The question addressed here is which of 14 crystals that contain hydrogen reaches a density of 4.096 g/cm³, allowing a deviation of 0.300 g/cm³. Candidates were calculated singly with PBE in the unnamed plane-wave code.

Each candidate is listed below together with its known mean atomic mass.

```
candidate  structure  mean atomic mass (u)
CsH2          P4/nmm                  45.0
Cs2H3         P6/mmm                  53.8
CaGeH4        P4/nbm                  19.5
TiH6          P6/mmm                   7.7
InH           P6/mmm                  57.9
CuH2       CdI2 type                  21.9
BaHf3H2       P4/mmm                 112.5
Ta2H3         P4/mmm                  73.0
Na3H2          P-4m2                  14.2
H6C3NO           P-1                   6.6
Na3BiH6        Im-3m                  28.4
SnH2        fluorite                  40.2
BeH             Pmmm                   5.0
BaH        rock salt                  69.2
```

In earlier results for crystals that contain hydrogen, crystals with a higher mean atomic mass have mostly shown a higher density. This observation is used to choose among the candidates.

1. Starting with SnH2, the result is 5.249 g/cm³.
2. The value lies above the target. CuH2, whose mean atomic mass is lower at 21.9 u, is therefore calculated next and gives 3.944 g/cm³.

This crystal meets the target within the tolerance and is the one sought.